The density of Pd (fcc) should come to 12.29 g/cm³, give or take 0.02 g/cm³. We vary the share of Pd replaced by Ru and compute the density with PET-OMAD-S in UPET. We can only run the calculations at 0, 25, 50, 75 and 100 %.

First run: 100 %, giving 12.55 g/cm³.

After a first run at the end of the range that came out too high, only one direction is left. 75 % gives 12.51 g/cm³.

The change was in the right direction but too small. A run further on, at 50 %, gives 12.40 g/cm³.

The linear estimate is about 25 %. We use 25 %, the nearest setting, and obtain 12.30 g/cm³.

The run at 25 % gives 12.30 g/cm³, which meets the target of 12.29 g/cm³. In all, four runs were needed.